Target: lattice parameter a of SrZn2P2 (P-3m1) equal to 3.95 Å ± 0.01 Å, varying the pressure. Method: PBEsol, run in VASP 6.6.1. Only the settings 0, 3, 6 and 12 GPa can be computed.

The search begins at 3 GPa, where the value obtained is 4.00 Å.

Present result: too high. Relevant relation: pressure usually shortens the lattice parameters. Next setting: 6 GPa. Result at 6 GPa: 3.96 Å. With this result the target of 3.95 Å is reached within the tolerance, and the search stops.